The task is to find which of 11 boron vacancies has a defect formation energy of 6.8 eV, within 0.2 eV. The defect formation energy is calculated one candidate at a time with PBEsol in VASP. Earlier calculations give the outward shift of the neighbours for every candidate, listed here:

```
candidate    crystal structure                                                                 defect  mean outward shift of neighbours (Å)
TiTaB4                  P6/mmm                                            B vacancy, cell of 23 atoms                                 -0.01
BN                    wurtzite  B vacancy, +1.5% biaxial strain in the (0001) plane, cell of 35 atoms                                  0.16
Ti4BS2N                  P-3m1                                            B vacancy, cell of 31 atoms                                  0.04
AlBSbAs                   Pmm2                                            B vacancy, cell of 31 atoms                                 -0.07
HfB2                    P6/mmm                                            B vacancy, cell of 23 atoms                                  0.04
Li4Pd3Pt3B2               P2_1                              B vacancy (site 1 of 2), cell of 23 atoms                                 -0.10
NbFeB                    P-62m                              B vacancy (6-fold site), cell of 26 atoms                                  0.11
B4C                       R-3m                      B vacancy (next to 5 B and 1 C), cell of 29 atoms                                  0.06
B3AsP2                    P3m1                     B vacancy (next to 1 As and 3 P), cell of 23 atoms                                  0.03
AlBN2                    P-4m2                                            B vacancy, cell of 63 atoms                                  0.41
Hf4BN3                   Pm-3m                                            B vacancy, cell of 31 atoms                                  0.03
```

Among boron vacancies, a larger outward shift of the neighbours has mostly gone with a higher defect formation energy in earlier results. I used that to guide the choice.

I started with the B vacancy in AlBSbAs, which gives -0.7 eV.

Too low, so the next choice is a crystal whose outward shift of the neighbours is larger. That is the B vacancy in AlBN2, at 0.41 Å, and it comes out at 6.9 eV.

This is close enough to the target of 6.8 eV, so the search ends here, after two runs.